The task is to find, among 11 hafnium-doped crystals, one with a substitution energy of −0.385 eV, to within 0.090 eV. Each candidate is calculated separately with PBE in VASP 6.6.1.

Earlier calculations give the distance to the site's neighbours for every candidate, as listed below.

| candidate | crystal structure | defect | mean distance to neighbours (Å) |
|---|---|---|---|
| Ti | fcc | Hf-doped, cell of 27 atoms | 2.947 |
| W3MoSi7Ge | Amm2 | Hf-doped, cell of 24 atoms | 2.687 |
| Y3SiBrN4 | P-43m | Hf-doped, cell of 36 atoms | 2.371 |
| Ta2NbN3 | P-6 | Hf-doped, cell of 36 atoms | 2.212 |
| YB6 | Pm-3m | Hf-doped, cell of 56 atoms | 3.083 |
| Sr2TiTaO6 | P4/mmm | Hf-doped, cell of 40 atoms | 2.060 |
| Ba2ZrTiO6 | P4mm | Hf-doped, cell of 40 atoms | 2.104 |
| V | bcc | Hf-doped, cell of 32 atoms | 2.722 |
| KYC4 | C2/m | Hf-doped, cell of 36 atoms | 2.329 |
| TiZn | CsCl type | Hf-doped, cell of 32 atoms | 2.783 |
| LaHg | CsCl type | Hf-doped, cell of 32 atoms | 3.126 |

Earlier data on hafnium-doped crystals show a tendency that helps here. Those with a larger distance to the site's neighbours mostly also have a higher substitution energy, and the next candidate is chosen accordingly. The first calculation, for Hf-doped Y3SiBrN4, gives a substitution energy of 1.504 eV. That is too high, so the next candidate has a smaller distance to the site's neighbours: Hf-doped Sr2TiTaO6, with 2.060 Å. It gives −0.538 eV. Joining the last two results by a straight line, the target falls at a distance to the site's neighbours of roughly 2.083 Å. Among those left, Hf-doped Ba2ZrTiO6 with 2.104 Å is nearest, and its result is −0.396 eV. This is close enough to −0.385 eV, so this crystal is the answer to the search.